The question for Mo2C (Pbcn) is at which pressure its mean nearest-neighbour distance reaches 2.1018 Å, within 0.0007 Å. We answer it with PBE calculations in SIESTA 5.4.2. Only the settings 0, 2.5, 5 and 7.5 GPa are available for runs.

The first run, at 5 GPa, gives 2.0967 Å. Our current value was too low. Physics helps here: pressure usually brings the atoms closer together. That fixes the side of the next setting, 0 GPa, and the run there gave 2.1058 Å. Taking a straight line through the last two runs, we expect the target near 2.2 GPa. The run at 2.5 GPa, the nearest setting available, gives 2.1013 Å. That result falls inside the tolerance, and the search ends after three runs.